Goal: find the biaxial strain in the (0001) plane at which the mean nearest-neighbour distance of MgZn3O4 (P3m1) reaches 1.988 Å, within 0.001 Å. Calculated with PBEsol in VASP. The available settings are -2, -1, 0, +1 and +2 %. Nothing in between can be run.

Started at -2 %. Result: 1.960 Å.
The result is too low. From physics, stretching a crystal usually moves its atoms apart. So the search goes to 0 %. It gives 1.973 Å.
By a straight line through the last two points, the target lies at about +2.3 %. The run at +2 %, the closest setting available, gives 1.989 Å.
This is within the tolerance of the target. The search ends.